Finding the share of H replaced by I that gives LiH (rock salt) the right Debye temperature

Calculations with PET-OMAD-S in UPET 0.3.1 are used to track down the share of H replaced by I at which the Debye temperature of LiH (rock salt) comes to 827 K, allowing a margin of 100 K. Runs are available at 0, 25, 75 and 100 % and at no other settings.

To begin with, a run at 25 % gives 366 K. Since the value is too low and the direction is not yet known, a second run is made at 100 %. It yields 208 K. Since the last step led in the wrong direction, the next calculation goes to the opposite side, at 0 %, and yields 1097 K. The search closes without a match. The target of 827 K lies between the results for 0 % and 25 %, two adjacent settings, but both miss by more than the tolerance allows. Of the pair, 0 % comes nearest with 1097 K. Interpolating linearly between them puts the target at about 9 %.

For reference, all of these runs are collected here in the sequence in which they were made.

```
share replaced (%)  elastic Debye temperature (K)
25                                            366
100                                           208
0                                            1097
```